Finding the pressure that gives AlGaIn2AsP3 (Pmm2) a chosen lattice parameter b

Our question: at what pressure does the lattice parameter b of AlGaIn2AsP3 (Pmm2) reach 7.979 Å, within 0.005 Å? We answer it with r2SCAN calculations in the unnamed code. Runs are possible at 0, 1, 2 and 3 GPa, and at no other setting.

We start at 0 GPa. The result is 8.081 Å. So far the value is too high. Since pressure usually shortens the lattice parameters, the search moves to 2 GPa. That run gives 8.012 Å.

A linear estimate from the last two runs puts the target near 3.0 GPa. We take the closest setting we have, 3 GPa. The result is 7.981 Å. That is within the tolerance, so the search ends.